Using VASP with r2SCAN, we calculate the density of 11 crystals that contain phosphorus one at a time, until one reaches 4.439 g/cm³ within 0.090 g/cm³. Below, every candidate appears with its known mean atomic mass.

| candidate | mean atomic mass (u) |
|---|---|
| Sc2AsP (P4/mmm) | 49.0 |
| AlInBiP (P3m1) | 95.4 |
| AlInAsP (R3m) | 61.9 |
| ZnGeP2 (I-42d) | 50.0 |
| Si2PN3 (P2_1) | 21.5 |
| Fe2PO5 (I4_1/amd) | 27.8 |
| Ga6AsPN4 (P3m1) | 48.4 |
| GaBPN (Pmn2_1) | 31.4 |
| AlIn5As4P2 (Pmm2) | 80.2 |
| AlPO4 (I-4) | 20.3 |
| AlInSbP (P3m1) | 73.6 |

The choice is guided by earlier results for crystals that contain phosphorus: where the mean atomic mass is higher, the density is mostly higher as well. First up is Si2PN3: 3.302 g/cm³. With the result too low, we turn to ZnGeP2, which has a higher mean atomic mass (50.0 u). Result: 4.178 g/cm³. The linear estimate from the last two results is a mean atomic mass of about 58.5 u. AlInAsP, with 61.9 u, is nearest among those left and gives 4.239 g/cm³. Too low. Moving to a higher mean atomic mass, we try AlInSbP (73.6 u) and get 4.447 g/cm³. This crystal is the one sought, so the search ends after four runs.